### Finding the share of Cu replaced by Au at which Cu2AgSn (Heusler) reaches a chosen volume per atom

The aim here is to find the share of Cu replaced by Au at which the volume per atom of Cu2AgSn (Heusler) reaches 15.99 Å³, within 0.20 Å³. This is done with calculations using PET-OMat-S in UPET. No settings other than 0, 12.5, 50, 75 and 100 % can be used in the calculations.

A first run is made at 12.5 %, and it gives 16.65 Å³. The value is above the target. Since a single run does not show the direction, a second run at 50 % is needed, and it gives 18.20 Å³. This moved away from the target, so the next run goes in the other direction, to 0 %. This gives 16.12 Å³. The result is within the tolerance, so the search is complete after three runs.

Below, the runs are shown together in one table, in the same order as they were carried out.

```
share replaced (%)	volume per atom (Å³)
12.5	16.65
50	18.20
0	16.12
```